Screening crystals that contain nitrogen for a given band gap

We search 10 crystals that contain nitrogen for a band gap of 0.32 eV, within 0.05 eV. Each candidate is calculated in turn with LDA in VASP 6.6.1. The crystal structures had been relaxed with PBE before these calculations. Each candidate is listed below with its known mean atomic mass.

| candidate | mean atomic mass (u) |
|---|---|
| Zn2SiGeN4 (Pc) | 35.94 |
| TaNb3N4 (Pm) | 64.46 |
| Sc2AlInN4 (I-4m2) | 35.97 |
| ScInN2 (R-3m) | 46.95 |
| Sc3AlInN5 (R3m) | 34.67 |
| Hf2CN (C2) | 95.75 |
| TaRuN2 (P-3m1) | 77.51 |
| VWN2 (P4/mmm) | 65.70 |
| ZrRuN2 (R-3m) | 55.08 |
| YSc3AlGaN6 (C2) | 33.71 |

Among crystals that contain nitrogen, earlier results link a higher mean atomic mass to a smaller band gap in most cases. This guides the search.

The first candidate is Hf2CN. Its band gap comes out at 0.00 eV.

This is too low. So a crystal with a lower mean atomic mass is next: VWN2, with a mean atomic mass of 65.70 u. It gives 0.00 eV.

The result is too low. We turn to a lower mean atomic mass and choose ZrRuN2 (55.08 u). It yields 0.32 eV.

This is the crystal that was looked for. The search took three runs.